What we want is the strain along [110] under uniaxial stress at which NbAl3 (I4/mmm) has a density of 4.533 g/cm³, give or take 0.007 g/cm³. To find it, we run PBE calculations in VASP 6.6.1. Our options for the calculation are -2, -1, 0, +1 and +2 %. Any answer has to be one of these.

Starting with +2 %, the result is 4.434 g/cm³. So far the result is too low. We know that stretching a crystal usually lowers its density. That points us to +1 %, which comes out at 4.467 g/cm³. From a linear estimate based on the last two runs, the target should be near -1.0 %, so the next run is at -1 %, the nearest available, giving 4.534 g/cm³. So -1 % is our answer, with 4.534 g/cm³, found in three runs.